The aim was to find the biaxial strain in the (11-20) plane that brings the in-plane stress of Mg2TeS (P3m1) to 0.730 GPa, within 0.100 GPa. The calculations used PET-OMAD-S in UPET 0.3.1. Runs can be performed at -2.4, -1.2, +1.2 and +2.4 %, and at no other setting.

At -2.4 %, the first calculation gave -1.210 GPa. So far the result is too low. It is known that more stretching needs more tensile stress. The search therefore moves to -1.2 %. There the value is -0.629 GPa.

Drawing a straight line through the last two results gives about +1.6 % for the target. The closest setting available, +1.2 %, gave 0.726 GPa. This lies within the tolerance of the target value. No further runs are needed.